Which strain along [11-20] under uniaxial stress gives LaCrGe3 (P6_3/mmc) a transverse strain of −0.619 %, within 0.070 %? Each run is a PBE calculation in VASP. Runs are limited to -3, -1.5, +1.5 and +3 %.

At −3 % the calculation gives 0.747 %.

The value so far is too high. Since a crystal that is stretched in one direction usually shrinks across it, the next setting is +1.5 %, which gives −0.320 %.

A straight line through the last two runs reaches the target at about +2.8 %. Nearest available setting: +3 %, giving −0.620 %.

This meets the target within the tolerance, and no further runs are needed.

The runs described so far, in the order they were made:

| strain (%) | transverse strain (%) |
|---|---|
| −3 | 0.747 |
| 1.5 | −0.320 |
| 3 | −0.620 |